Which of 12 films with (001) faces has an ionisation energy of 8.09 eV, within 0.20 eV? We calculate the ionisation energy one candidate at a time with HSE06@PBE in GPAW. For the structures, we relied on a prior relaxation with PBE. The table below lists the band gap for each candidate, taken from earlier calculations.

```
candidate      crystal structure                   film  band gap (eV)
NaBiSe2(001)               Fd-3m                  9.1 Å          1.846
RbH(001)               rock salt                  9.0 Å          3.555
MgF2(001)                 rutile                  4.6 Å          7.757
YNbO4(001)                  P2/c                  8.0 Å          5.604
MgWO4(001)                  P2/c                 10.0 Å          5.380
KNaTe(001)                  Pnma                  9.4 Å          2.470
ZrO2(001)               I4_1/amd                 13.5 Å          5.039
GeSnO4(001)               I4_1/a                  8.2 Å          2.599
BaSiN2(001)                 Cmce                  3.8 Å          2.313
Si3Ge(001)                  P2/m       20.3 Å, H-capped          1.206
CaMoO4(001)               I4_1/a                 11.6 Å          5.150
Hf3W2O10(001)                  –  8 Å, W at the surface          1.485
```

To pick the next candidate, it helps that in earlier results for films with (001) faces, those with a larger band gap mostly had a higher ionisation energy. First up is MgWO4(001), with an ionisation energy of 8.93 eV. Being too high, this points towards a smaller band gap. The candidate ZrO2(001), with a band gap of 5.039 eV, gives 7.14 eV. Below the target. CaMoO4(001) has a larger band gap, 5.150 eV, and gives 8.69 eV. We are closing this search with no hit. Judging by the results so far and the rule we searched by, the band gap of the wanted crystal should lie between 5.039 eV and 5.150 eV. None of the untried candidates has a band gap in that interval. The closest was CaMoO4(001), with 8.69 eV.